Take AlGa2In3Se6 (single layer). We change its biaxial strain in its plane until the band gap is 1.659 eV, within 0.050 eV. The calculations are PW91, done in GPAW. The atoms were not relaxed in these runs. That step had been done before, with PBEsol. Nothing between the listed points is computed. The available settings are 0, +1.2, +2.4 and +4.8 %.

The first run is at 0 %. It gives 1.799 eV. With the extreme setting yielding an excessive value in the first run, the remaining candidates all lie on a single side. The subsequent calculation at +2.4 % returns 1.348 eV. From a straight line through the last two runs, the target sits at roughly +0.7 %. Running at +1.2 %, the closest option, gives 1.568 eV. Look at 0 % and +1.2 %, which sit next to each other. The target 1.659 eV falls between their results. But neither one is close enough. Of the two, +1.2 % comes closest, at 1.568 eV. Drawing a line between them, we would hit the target near +0.7 %.